The goal is a longitudinal speed of sound of 4.9 km/s, within 0.1 km/s, found among 9 crystals of four elements. The longitudinal speed of sound of each candidate is calculated in turn with HSE12s in the unnamed plane-wave code.

Here is the volume per atom of each candidate, from earlier calculations.

| candidate | structure | volume per atom (Å³) |
|---|---|---|
| GaCuTeS | Cc | 23.05 |
| AlGaAu2O4 | R-3m | 11.43 |
| Ga2Cu2Te3S | C2 | 25.35 |
| Al4Co2AgRu | I4/mmm | 12.65 |
| Al4Co2RhRu | I4/mmm | 12.03 |
| LiCoIrSi | F-43m | 10.89 |
| AlGaCu2O4 | R-3m | 10.33 |
| YScAg2S4 | Cmm2 | 20.61 |
| Ga2Cu2TeS3 | C2 | 21.01 |

For crystals of four elements, the volume per atom and the longitudinal speed of sound have mostly moved in opposite directions in earlier results. So we pick candidates with that in mind.

The search opens with Ga2Cu2Te3S, whose longitudinal speed of sound is 4.1 km/s. The last result sits below the target. Next comes Ga2Cu2TeS3, with its smaller volume per atom of 21.01 Å³, and it gives 4.8 km/s. Found it after two runs. The search ends.